# A screen of crystals of three elements by band gap

Calculations with CAM-B3LYP, run in VASP 6.6.1, are made one candidate at a time to find which of 11 crystals of three elements reaches a band gap of 6.996 eV, within 0.100 eV. All geometries had been relaxed with HSE06 prior to the calculations reported here. Already available for all candidates is the mean atomic mass, shown in the table.

| candidate | structure | mean atomic mass (u) |
|---|---|---|
| CuScO2 | R-3m | 35 |
| Si3Sn3N8 | Pm | 39 |
| ZnSnO3 | Amm2 | 46 |
| Si5SnN8 | Pm | 27 |
| ScAgO2 | R-3m | 46 |
| KNbO3 | R3m | 36 |
| GeSnO4 | I-4 | 43 |
| GeCO4 | I-4 | 25 |
| MgSiAs2 | I-42d | 51 |
| ZnGeO3 | Amm2 | 37 |
| CaTiO3 | I4/mcm | 27 |

Within crystals of three elements, those with a higher mean atomic mass have mostly shown a smaller band gap in earlier results, and this guides the search.

First in line is Si3Sn3N8, with a calculated value of 6.179 eV. This is too low, so a crystal with a lower mean atomic mass is tried next: CuScO2, whose mean atomic mass is 35 u. It gives 6.908 eV. This is the crystal that was sought, and no further candidates need to be checked.